Among 11 crystals that contain boron, the aim was a Young's modulus of 97 GPa to within 10 GPa. Each candidate was calculated in turn with PBE in GPAW. The table below lists the formation energy of each candidate from earlier calculations.

<table>
<tr><th>candidate</th><th>structure</th><th>formation energy (eV/atom)</th></tr>
<tr><td>Ga3BP4</td><td>P-43m</td><td>-0.2735</td></tr>
<tr><td>LaB6</td><td>Pm-3m</td><td>-0.5570</td></tr>
<tr><td>TaNb2B6</td><td>R-3m</td><td>-0.7160</td></tr>
<tr><td>LuY2B6</td><td>R-3m</td><td>-0.6110</td></tr>
<tr><td>GaBSbAs</td><td>R3m</td><td>0.0629</td></tr>
<tr><td>AlBSbAs</td><td>Pmm2</td><td>0.1586</td></tr>
<tr><td>Al2BSb2As</td><td>P3m1</td><td>0.0373</td></tr>
<tr><td>TiMo2B6</td><td>R-3m</td><td>-0.5793</td></tr>
<tr><td>B2SbAs</td><td>P-4m2</td><td>0.2259</td></tr>
<tr><td>AlBN2</td><td>P3m1</td><td>-0.8895</td></tr>
<tr><td>Ga2BP3</td><td>P3m1</td><td>-0.1728</td></tr>
</table>

For crystals that contain boron, a higher formation energy had mostly come with a lower Young's modulus in earlier results, so the search followed that trend.

The search began with AlBN2, at 337 GPa.

The value exceeded the target, so we moved to a higher formation energy and took Ga3BP4 (-0.2735 eV/atom), which gave 149 GPa.

The linear estimate pointed to a formation energy of about -0.1031 eV/atom. Among the remaining candidates, Ga2BP3 was nearest with -0.1728 eV/atom, and it gave 146 GPa.

The result was above the target, so Al2BSb2As came next, at a higher formation energy of 0.0373 eV/atom. It gave 98 GPa.

With this result the crystal was identified, and the search was complete.